Target: band gap of 2.07 eV (tolerance 0.20 eV). Candidates: 11 crystals of space group Cmc2_1. Method: HSEsol, VASP, one candidate per run. The calculations use structures previously relaxed with PBEsol.

Mean atomic mass is already known for each candidate:

```
candidate  mean atomic mass (u)
Ag5BiS4                      88
GaB2As3                      53
Ti2N2O                       28
Ge2N2O                       38
Ag5AsS4                      74
Sc2AlN3                      26
Si2N2O                       20
AlIn2N3                      50
AlB2N3                       15
LiGe2N3                      32
In3SbAs2                    103
```

Among crystals of space group Cmc2_1, a higher mean atomic mass has mostly gone with a smaller band gap in earlier results, and the search uses this.

First calculated: Ag5AsS4, with a band gap of 1.66 eV. Too low. Next candidate with a lower mean atomic mass: GaB2As3 (53 u), result 1.46 eV. For GaB2As3, the deviation from the target increased despite the trend in mean atomic mass. The rule of thumb does not hold in every case. Since the value is below the target, AlIn2N3 is chosen for its lower mean atomic mass (50 u). Result: 2.04 eV. This crystal fits the search, which ends after three runs.